# Finding the pressure that sets the mean nearest-neighbour distance of CrSb (NiAs type)

Task: find the pressure at which CrSb (NiAs type) has a mean nearest-neighbour distance of 2.6142 Å, within 0.0050 Å. The runs use PBEsol in the unnamed code. The choice of setting is limited to 0, 5, 10 and 15 GPa.

First run: 0 GPa. Result: 2.6902 Å. So far the value is too high. Since pressure usually brings the atoms closer together, we move to 10 GPa. The result is 2.6122 Å. This is within the tolerance. The search ends.